# ZnS (wurtzite): setting minimum direct gap by shear strain between [1-100] and [0001]

Target for ZnS (wurtzite): minimum direct gap of 1.924 eV, tolerance 0.006 eV. The setting varied is shear strain between [1-100] and [0001]. Calculations use PBEsol in FLEUR. These calculations start from structures relaxed with HSE06. Only 0, +2.25, +4.5 and +6.75 % are open for calculation.

The first calculation, at 0 %, returns 1.997 eV. Run one sat at the edge of the available settings and came out too high. With one side left to search, +2.25 % is next. Result: 1.972 eV.

A straight line through the last two runs reaches the target near +6.6 %. Nearest available setting +6.75 % gives 1.870 eV. The last two runs put the target at about +4.4 % on a straight line. The closest setting, +4.5 %, gives 1.924 eV. Close enough to the target of 1.924 eV. Search finished.